Search among crystals of three elements for a target effective hole mass

Of 11 crystals of three elements, one was sought with an effective hole mass of 1.362 mₑ, within 0.080 mₑ. The effective hole mass was calculated candidate by candidate, using PBEsol in SIESTA 5.4.2. The crystal structures had been relaxed with r2SCAN before these calculations. The minimum direct gap of each candidate was already known from earlier calculations:

\begin{tabular}{lr}
\hline
candidate & minimum direct gap (eV) \\
\hline
AlInAs2 (P-4m2) & 0.789 \\
HgPb3Se4 (R-3m) & 0.502 \\
CdSn2O3 (C2/m) & 1.635 \\
Si4Ge5Sn (I-4) & 1.204 \\
Sr2SnO4 (I4/mmm) & 3.006 \\
TaCuN2 (R-3m) & 0.831 \\
Mg5Zn2O7 (C2/m) & 3.646 \\
GaB3P4 (Cm) & 0.757 \\
Mg3Zn2O5 (R-3m) & 2.921 \\
Hf2TiO6 (P-3m1) & 1.970 \\
B3AsO6 (C2) & 4.850 \\
\hline
\end{tabular}

Previous results for crystals of three elements had shown that the effective hole mass was mostly larger where the minimum direct gap was larger. This was used to pick candidates.

Started with Mg5Zn2O7, which gave 2.169 mₑ. To bring the value down toward the target, a smaller minimum direct gap was tried: Mg3Zn2O5, at 2.921 eV, which gave 1.105 mₑ. Fitting a straight line to the last two results pointed to a minimum direct gap of about 3.096 eV. Next was Sr2SnO4, with 3.006 eV, the nearest available. Result: 1.323 mₑ. That matched the target of 1.362 mₑ within the tolerance, and the search among crystals stopped here.